In this example we ask at which biaxial strain in the (001) plane the mean nearest-neighbour distance of Cd2Sb2O7 (Fd-3m) reaches 2.0615 Å, within 0.0010 Å. We answer the question with calculations using PET-OMat-S+D3(BJ) in UPET 0.3.1. The available settings are limited to -3, -2, -1 and 0 %, and the answer must be sought among these.

The first run, at -1 %, gives 2.0528 Å. The current value is too low. From physics we expect the following: stretching a crystal usually moves its atoms apart. Following this, we continue with 0 % and obtain 2.0610 Å. Since this value is close enough to the target of 2.0615 Å, the search is complete. It took two runs.